Locating a target Fermi velocity for Fe3Pt (Cu3Au type) by varying the biaxial strain in the (111) plane

At what biaxial strain in the (111) plane does the Fermi velocity of Fe3Pt (Cu3Au type) come to 3.10 ×10⁵ m/s, within a tolerance of 0.03 ×10⁵ m/s? This is settled by calculations at the r2SCAN level in GPAW. Calculations are, however, available only at -0.5, 0, +0.5 and +1 %, so the answer must be drawn from these settings alone.

Starting at +1 %, one obtains 3.56 ×10⁵ m/s. At the extreme setting tried first, the value came out too high. This leaves only the settings on one side of it, and of these +0.5 % is the next to be tried, yielding 3.38 ×10⁵ m/s. Drawing a straight line through the two most recent results, one expects the target at roughly -0.28 %. At -0.5 %, the nearest available setting, the value is 3.04 ×10⁵ m/s. With the target enclosed by the runs at -0.5 % and +0.5 %, the calculation is repeated at 0 %, which gives 3.11 ×10⁵ m/s. With the target met to within the tolerance, nothing further is required. Interpolation indicates that exactly 3.10 ×10⁵ m/s lies at about -0.071 %.